Screening of crystals of space group I-42m for a target band gap

To identify which of 11 crystals of space group I-42m reaches a band gap of 0.889 eV within 0.100 eV, the band gap is calculated candidate by candidate with rev-vdW-DF2 as implemented in VASP.

For each candidate, the mean nearest-neighbour distance obtained in earlier calculations is given in the table below.

```
candidate	mean nearest-neighbour distance (Å)
Li2AlGaI8	2.6982
Cu2HgPbTe4	2.6631
Cu2WS4	2.2671
Si3GeO8	1.6673
Cu2HgSnTe4	2.6494
ZnGa2S4	2.3125
AlPO4	1.6094
ZnCu2GeS4	2.2957
SiGe3S8	2.2158
TiZnCu2S4	2.3026
CdCu2GeTe4	2.6201
```

The choice of candidates was guided by earlier results for crystals of space group I-42m, according to which those with a larger mean nearest-neighbour distance mostly show a smaller band gap.

1. For ZnCu2GeS4, the first crystal calculated, the band gap comes out as 0.278 eV.
2. To raise the result, a crystal with a smaller mean nearest-neighbour distance is selected: SiGe3S8 (2.2158 Å). Its calculation yields 0.932 eV.

The target of 0.889 eV is reached within the tolerance, and the search was completed after two runs with this crystal.